To find which of 10 crystals of space group P4/mmm has a density of 8.56 g/cm³ within 0.20 g/cm³, we run PBE calculations in VASP 6.6.1, one candidate at a time. Below we list the mean atomic mass, which is already available for all candidates.

```
candidate  mean atomic mass (u)
Ga3InAsP                   71.6
PtWSe4                    115.8
B2Te                       49.7
HfS4                       61.3
Sc4SiN                     37.0
Mg3Sn3N                    63.3
BAs3                       58.9
KPrBr4                     83.3
BeCdTeSe                   82.0
TmTaSe4                   111.0
```

For crystals of space group P4/mmm, a higher mean atomic mass has mostly gone along with a higher density in earlier results. That trend guides which candidate to try.

The first candidate is Mg3Sn3N, with a density of 4.97 g/cm³. The value falls short, so we move to TmTaSe4, with a higher mean atomic mass of 111.0 u, and obtain 7.76 g/cm³. Too low, so a higher mean atomic mass is called for. The next choice is PtWSe4, at 115.8 u, and it yields 9.62 g/cm³. No untried candidate has a mean atomic mass between 111.0 u and 115.8 u, which is where the results so far and the search rule place the wanted crystal. The search therefore ends here without a hit, with TmTaSe4 closest at 7.76 g/cm³.